## Searching among sheets that contain niobium for a given work function

Among 11 sheets that contain niobium, we look for one whose work function is 5.33 eV, allowing 0.04 eV. Each candidate's work function is calculated in turn using rVV10 in the unnamed code. Each candidate has already had its mean nearest-neighbour distance calculated, and these earlier results are summarised below.

```
candidate                     form  mean nearest-neighbour distance (Å)
Ta3NbS8                   3 layers                                 2.50
NbWTe4                single layer                                 2.78
TiNbSe                    2 layers                                 2.70
Nb2W2MoS10                2 layers                                 2.45
Nb2PdSe2S4            single layer                                 2.46
TaNbPdSe6                 2 layers                                 2.57
NbW2S6                single layer                                 2.44
NbMoS4                single layer                                 2.45
NbS2        turned 180°, S over Nb                                 2.50
HfTaNb2S8             single layer                                 2.50
Nb3ReSe8                  2 layers                                 2.60
```

Among sheets that contain niobium, a larger mean nearest-neighbour distance has mostly gone together with a smaller work function in earlier results. This trend, which we apply only within sheets that contain niobium, guides our choice. We start with Nb2PdSe2S4 and obtain a work function of 5.48 eV. The value is too high. A larger mean nearest-neighbour distance should help, so we take Ta3NbS8, whose mean nearest-neighbour distance is 2.50 Å, and obtain 5.34 eV. This crystal satisfies the target of 5.33 eV, which ends the search.